## The shortest interatomic distance of SnS (GeS type) as a function of biaxial strain in the plane normal to [001]

At which biaxial strain in the plane normal to [001] does the shortest interatomic distance of SnS (GeS type) reach 2.621 Å, within 0.001 Å? This is answered here by calculations with PBE+D3(BJ) in the unnamed code. For reference, the available settings are -2.29, 0, +1.14 and +4.48 %, and no others.

The first run, at -2.29 %, gives 2.649 Å.

A value above the target at the outermost setting leaves settings on one side only. The next, 0 %, yields 2.642 Å.

That was a step in the right direction, though too short. At +1.14 %, further along, the result is 2.637 Å.

A linear estimate from the last two runs puts the target near +4.8 %. The closest setting that can be used is +4.48 %, and it gives 2.622 Å.

This lies within the tolerance, so the search ends after four runs.